The Fermi velocity of HgRuP2 (R3m) should come to 4.104 ×10⁵ m/s, within 0.010 ×10⁵ m/s. The pressure that achieves this is sought with r2SCAN in VASP 6.6.1. Runs are possible only at 0, 1.5, 3 and 6 GPa.

Starting at 0 GPa yields 3.984 ×10⁵ m/s.

Already at an end of the range, the first run gave a value that is too low. That leaves settings on one side only. Next is 3 GPa, which gives 4.100 ×10⁵ m/s. This lies within the tolerance. Done in two runs.